# Tuning the volume per atom of Mg3ZnO4 (Pmmm) by share of Mg replaced by Cu

Task: find the share of Mg replaced by Cu at which Mg3ZnO4 (Pmmm) has a volume per atom of 9.385 Å³ ± 0.009 Å³, using PBEsol in the unnamed plane-wave code. Calculations are limited to the settings 0, 33.3, 66.7 and 100 %.

At 100 %, the first result is 9.268 Å³. The first run used an end setting of the range and its result was too low, so only settings on one side remain. The next is 66.7 %, which gives 9.297 Å³. Right direction, too small a step. The next run is further on, at 0 %, and gives 9.445 Å³. A straight line through the last two results points to roughly 27 %. We take 33.3 %, the nearest setting available, and get 9.390 Å³. The result is close enough to 9.385 Å³, and the search ends here.

Table of the runs described above, in the order made:

```
share replaced (%)  volume per atom (Å³)
100                                9.268
66.7                               9.297
0                                  9.445
33.3                               9.390
```